I search for the share of Sn replaced by Ge that gives CdSnAs2 (I-42d) a volume per atom of 26.15 Å³, within 0.20 Å³. The runs use r2SCAN in VASP. I can run the calculations at 0, 25, 50, 75 and 100 % and at no other settings.

My first run is at 100 %. It gives 25.30 Å³. A value below the target came from the very first run, which used an extreme setting. Only the settings on the opposite side are left, and 50 % is tried next, giving 26.85 Å³. Going by a straight line through the last two points, the target lies at about 73 %. So I take 75 %, the nearest setting, which gives 26.10 Å³. That result is close enough to 26.15 Å³, and the search ends after three runs.